The aim is to find the pressure at which the band gap of Ba2Sc4ZrHfO12 (Pm) equals 3.44 eV to within 0.01 eV. I use PBEsol calculations carried out with Quantum ESPRESSO. The settings available to me were 0, 4, 8 and 16 GPa, and I have no results in between.

I start at 4 GPa and obtain 3.41 eV. Since the result is too low and one run does not indicate the direction, I add a run at 16 GPa, which gives 3.47 eV. From a linear estimate based on the last two runs, I expect the target near 10.0 GPa. I run the closest available setting, 8 GPa, and obtain 3.44 eV. The result agrees with 3.44 eV within the tolerance, which concluded the search. In total I made three runs.